The lattice parameter a of GeSn2Se6 (single layer) is calculated at several values of share of Se replaced by Te with MACE-MPA-0 in MACE, until it reaches 3.83 Å to within 0.01 Å. The settings open to calculation are limited to 0, 16.7, 66.7, 83.3 and 100 %.

Starting at 66.7 %, the result is 3.96 Å. This is too high, and a single run does not show which way to move, so a second run is made at 16.7 %. It gives 3.83 Å. That is close enough to the target of 3.83 Å, and the search stops after two runs.